Searching among sheets that contain tellurium for a crystal with a target minimum direct gap

This experiment searches 9 sheets that contain tellurium for a minimum direct gap of 0.85 eV, allowing 0.05 eV either way. Each candidate is calculated separately with PBE+D3(BJ), using the unnamed code. Earlier calculations give the mean nearest-neighbour distance for every candidate, as the following table shows.

```
candidate             form  mean nearest-neighbour distance (Å)
PtTeSe        single layer                                2.597
In6TeSe2S3    single layer                                2.618
BiSb3Te4Se2       3 layers                                2.985
ScInTe3       single layer                                2.881
ScSbTe3       single layer                                2.913
Bi2Sb2Te3Se3      3 layers                                2.920
Bi3SbTe6          2 layers                                3.061
AlGaTe2           2 layers                                2.577
GaInTeSe          3 layers                                2.638
```

In earlier results for sheets that contain tellurium, those with a larger mean nearest-neighbour distance mostly had a smaller minimum direct gap. This trend is used to decide which candidate to try next.

1. We start with Bi3SbTe6. Its minimum direct gap comes out as 0.54 eV.
2. Since the value is too low, the next crystal should have a smaller mean nearest-neighbour distance. The choice is BiSb3Te4Se2, at 2.985 Å, and it yields 0.30 eV.
3. BiSb3Te4Se2 takes the value further from the target, not closer, which shows that the mean nearest-neighbour distance is only part of the picture. The search carries on. Because the last result falls short of the target, ScInTe3 is taken next for its smaller mean nearest-neighbour distance of 2.881 Å. Its result is 1.10 eV.
4. Joining the last two results by a straight line gives a mean nearest-neighbour distance of roughly 2.913 Å for the target. The nearest candidate left is ScSbTe3 (2.913 Å), and it gives 0.84 eV.

That is within the tolerance, so this is the crystal the search was meant to find.